# Setting the electron affinity of BaO2 (I4/mmm) by thickness of a film with (001) faces

At which thickness of a film with (001) faces does the electron affinity of BaO2 (I4/mmm) reach 1.76 eV, within 0.02 eV? Calculations with MS2 in VASP 6.6.1 are used to find out. The geometries come from an earlier relaxation with PBE. For this, the options are 3.5, 6.9, 10.4 and 13.8 Å, with nothing outside that list.

At 13.8 Å, the first result is 1.81 eV. Run one used an extreme setting, and its value was too high. That leaves settings on one side only, and 10.4 Å comes next, giving 1.77 eV. Close enough to 1.76 eV, so no further runs are needed.